## Identifying a crystal with a given Young's modulus among crystals of space group Cm that contain carbon

Among 10 crystals of space group Cm that contain carbon, the crystal with a Young's modulus of 64 GPa, within 10 GPa, was searched for by calculating candidates individually with SevenNet-l3i5 in SevenNet 0.13.0.

The table below gives the formation energy of every candidate as known from previous calculations.

| candidate | formation energy (eV/atom) |
|---|---|
| Si5Ge2SnC4 | 0.28 |
| Hf3Nb4C3N4 | -1.10 |
| Ge9Sn2C | 0.20 |
| Bi2TeC | 0.76 |
| ZrTa2CN2 | -0.90 |
| TaNb2P2C | -0.64 |
| Si3GeC2 | 0.13 |
| TaNb2CN2 | -0.78 |
| Si4Ge3SnC2 | 0.18 |
| TaNb2CO2 | -1.10 |

For crystals of space group Cm that contain carbon, previous calculations indicate that those with a higher formation energy mostly have a lower Young's modulus, and the next candidate was chosen on this basis. We began with Hf3Nb4C3N4, for which the Young's modulus was calculated to be 317 GPa. To lower the value, a candidate with a higher formation energy was selected. Si5Ge2SnC4, with 0.28 eV/atom, gave 139 GPa. Since the value was too high, Bi2TeC was calculated next, its formation energy of 0.76 eV/atom being higher. The result was 60 GPa. This crystal thus satisfies the target of 64 GPa and concludes the search.